The search concerns 9 zirconium vacancies, of which one with a defect formation energy of 15.74 eV (within 0.40 eV) is wanted. Each defect formation energy is calculated separately with SevenNet-0+D3(BJ) in SevenNet.

Earlier calculations give the following values of the outward shift of the neighbours for the candidates.

| candidate | crystal structure | defect | mean outward shift of neighbours (Å) |
|---|---|---|---|
| ZrSe2 | CdI2 type | Zr vacancy, cell of 23 atoms | 0.0 |
| Zr2Hf3Se7S3 | P3m1 | Zr vacancy (site 1 of 2), cell of 59 atoms | -0.1 |
| Zr2HfSe6 | P-3m1 | Zr vacancy, cell of 35 atoms | -0.1 |
| BaZrO3 | I4/mcm | Zr vacancy, cell of 29 atoms | 0.1 |
| ZrHfO4 | I4_1/a | Zr vacancy, cell of 23 atoms | 0.2 |
| ZrSiC2 | P3m1 | Zr vacancy (site 2 of 3), cell of 35 atoms | 0.1 |
| ZrS2 | – | Zr vacancy, sheet, cell of 35 atoms | -0.3 |
| ZrHfSe4 | P-3m1 | Zr vacancy, cell of 35 atoms | -0.3 |
| Zr2SiGeO8 | I-4 | Zr vacancy (site 2 of 2), cell of 23 atoms | 0.2 |

Earlier results for zirconium vacancies indicate that a larger outward shift of the neighbours mostly comes with a higher defect formation energy, and the candidates are chosen with this in mind.

A defect formation energy of 2.03 eV is obtained for the first candidate, the Zr vacancy in ZrS2. The value lies below the target. The next candidate, the Zr vacancy in ZrHfO4, has a larger outward shift of the neighbours (0.2 Å) and yields 15.62 eV. The target value of 15.74 eV is reached with this crystal, after two runs in total.